**Selecting from crystals of space group C222 by effective electron mass**

The target is an effective electron mass of 0.632 mₑ, with a tolerance of 0.010 mₑ. We compute candidates from 10 crystals of space group C222 one after the other, using PBE in CP2K 2026.2. We take the crystal structures as relaxed with r2SCAN and do not relax them again. The following table gives the minimum direct gap of the candidates, as obtained in earlier calculations.

```
candidate	minimum direct gap (eV)
Si3Sn9O16	1.26
HfSi2O6	5.39
ZrHfGe2O8	2.96
Ge2SnO6	2.68
ZrSi2O6	5.31
Si2CO6	6.90
Si2SnO6	3.51
ZrGe2O6	4.37
Si2GeO6	4.84
ZrHfSi2Se8	0.52
```

Among crystals of space group C222, a larger minimum direct gap mostly goes with a larger effective electron mass, according to earlier results. We use this to pick the next candidate.

1. We start with Si2CO6. The calculation gives 1.272 mₑ.
2. This is too high, so we take a crystal with a smaller minimum direct gap next: Si3Sn9O16, whose minimum direct gap is 1.26 eV. It gives 0.462 mₑ.
3. A linear estimate from the last two results places the target near a minimum direct gap of 2.44 eV. We take Ge2SnO6, the closest remaining candidate at 2.68 eV, and obtain 0.384 mₑ.
4. Against the rule of thumb, Ge2SnO6 takes us further from the target, so the minimum direct gap alone does not decide. The search goes on. Since the result is too low, we go to a larger minimum direct gap: ZrGe2O6, at 4.37 eV, gives 0.812 mₑ.
5. From a linear estimate through the last two points, the target lies at a minimum direct gap of about 3.66 eV. Si2SnO6, at 3.51 eV, comes closest and returns 0.626 mₑ.

This crystal matches the target of 0.632 mₑ, and the search stops after five runs.